For RbBSe3 (P2_1/c), the share of Se replaced by S was sought at which the band gap equalled 2.18 eV to within 0.05 eV. All runs used MS2 in GPAW 26.7.0. All calculations used structures previously relaxed at the r2SCAN level. The available runs covered 0, 25, 58.3, 83.3 and 100 %, and nothing in between or beyond.

Run one was done at 0 % and gave 2.07 eV. Since the first run was already at the limit of the range and gave too low a value, the remaining settings all lay in one direction. 25 % was selected next. Result: 2.20 eV. The result met the target of 2.18 eV within the tolerance, so no further runs were made. By interpolating between the runs, 2.18 eV itself corresponded to roughly 21.2 %.